We search for the strain along [001] under uniaxial stress that brings the mean nearest-neighbour distance of In3Au4Sn (Pmm2) to 2.771 Å. The tolerance is 0.003 Å. All runs use r2SCAN+rVV10 in VASP. Runs are possible only at -3.6, -2.4, -1.2 and 0 %.

At -3.6 %, the first run yields 2.735 Å. So far the result is too low. Since stretching a crystal usually moves its atoms apart, the next run uses -2.4 %. The result is 2.754 Å.

A straight line through the last two runs reaches the target at about -1.3 %. The nearest available setting is -1.2 %. It gives 2.773 Å. This falls within the tolerance of the target value, 2.771 Å. The search ends after three runs.

The following table collects every run, in order of execution.

| strain (%) | mean nearest-neighbour distance (Å) |
|---|---|
| -3.6 | 2.735 |
| -2.4 | 2.754 |
| -1.2 | 2.773 |